The question is at which thickness of a film with (001) faces the work function of InBi (P4/nmm) reaches 4.364 eV, within 0.003 eV. We answer it with PW91 calculations in VASP 6.6.1. The crystal structures had been relaxed with PBEsol before these calculations. For this question, only the settings 4.9, 9.7, 14.6 and 19.5 Å are open to us in the runs.

The first run, at 19.5 Å, gives 4.325 eV. The first run used a setting at one end of the available range, and its result came out too low. Only settings on one side are left to try, so the next run uses 14.6 Å. It gives 4.357 eV. Since the last step moved toward the target but fell short, we continue in the same direction to 4.9 Å, which yields 4.534 eV. The target lies between the results at 4.9 Å and 14.6 Å, so we try 9.7 Å, which lies between them. It gives 4.365 eV. The result is within the tolerance, which completes the search. In total we made four runs.